Searching over shear strain between [110] and [001] for a target band gap in SiC (zinc blende)

At which shear strain between [110] and [001] does the band gap of SiC (zinc blende) come to 1.67 eV, within 0.01 eV? I answered this with r2SCAN calculations in the unnamed code. The available settings are 0, +0.75, +1.5 and +2.25 %. No runs are possible between or beyond these values.

The search began at 0 %, with a result of 1.71 eV. Starting from the extreme setting gave a result above the target, so there was only one direction left to go. I moved to +1.5 %, and the result was 1.63 eV. A straight line through the last two runs reaches the target at about +0.75 %. The nearest setting available is +0.75 %, and it gave 1.68 eV. Since this lies within the tolerance, no further runs were needed. The search took three runs in total.